## Searching over the strain along [100] under uniaxial stress for a target density in BaHfGe2Cl (Cc)

This section shows how the strain along [100] under uniaxial stress needed for a density of 6.31 g/cm³ in BaHfGe2Cl (Cc) can be found by calculation. We accept a deviation of 0.01 g/cm³ and use PBEsol in GPAW 26.7.0. It should be kept in mind that runs are possible at -2.4, -1.2, 0, +1.2 and +2.4 % and at no other settings.

Our starting point is 0 %, which gives 6.41 g/cm³. Our result is too high, and we use what is known to decide the next step. As stretching a crystal usually lowers its density, the appropriate setting is +1.2 %. With it we obtain 6.36 g/cm³. A linear estimate from the last two runs places the target near +2.4 %. The closest setting we can use is +2.4 %, and there the result is 6.32 g/cm³. This lies within the tolerance, and we stop the search at this point.